**Finding the strain along [0001] under uniaxial stress that gives Ge2SnPb (R3m) a target mean nearest-neighbour distance**

Calculations with PBE in GPAW 26.7.0 are used to find the strain along [0001] under uniaxial stress at which Ge2SnPb (R3m) has a mean nearest-neighbour distance of 2.7202 Å, within 0.0005 Å. Runs are available only at the following settings: -0.5, 0, +0.5 and +1 %.

Starting at 0 %, the run returns 2.7131 Å. The result is too low, and because stretching a crystal usually moves its atoms apart, the search moves to +0.5 %. This run gives 2.7166 Å. From the last two runs, a linear estimate places the target at about +1.01 %. At +1 %, the nearest setting available, the result is 2.7202 Å. This value is close enough to the target, and the search stops here.